Calculations with HSE06@PBE in GPAW, made for one candidate at a time, are used to identify which of 10 crystals that contain fluorine has a minimum direct gap of 8.421 eV, within 0.090 eV. For the relaxation of the structures, which was done first, LDA was used. For all candidates, the mean atomic mass is known already, as listed here.

```
candidate,structure,mean atomic mass (u)
MgZnF4,Cmmm,28
KF,rock salt,29
H4NF,P6_3mc,6
PbClF,P4/nmm,87
MgF2,Pa-3,21
NaF,rock salt,21
RbF,rock salt,52
Sr2CaF6,P-3m1,37
LiF,rock salt,13
CaF2,fluorite,26
```

Previous results show a trend within crystals that contain fluorine: a higher mean atomic mass mostly goes with a smaller minimum direct gap. The search uses this to choose.

1. First in line is PbClF. Its calculated minimum direct gap is 4.508 eV.
2. This is too low, so a crystal with a lower mean atomic mass comes next: Sr2CaF6, whose mean atomic mass is 37 u. It gives 9.505 eV.
3. The last two results, on a straight line, point to a mean atomic mass near 48 u. Among the candidates not yet calculated, RbF (52 u) lies nearest and gives 8.374 eV.

This crystal is therefore the one sought, and the search ends.